# Finding the pressure that gives Hf3Si3N8 (C2) a target lattice parameter b

The aim is to find the pressure at which Hf3Si3N8 (C2) has a lattice parameter b of 7.2724 Å (tolerance 0.0090 Å). Calculations were run with MACE-MPA-0+D3(BJ) in MACE. The available settings are limited to 0, 5, 10 and 20 GPa.

Starting at 0 GPa, the value obtained is 7.3710 Å. The current value is too high, and pressure usually shortens the lattice parameters. The search therefore continued with 5 GPa, which produced 7.3254 Å. Drawing a straight line through the last two results puts the target near 10.8 GPa. At 10 GPa, the nearest setting available, the value is 7.2787 Å. As this is close enough to the target of 7.2724 Å, no further runs were needed.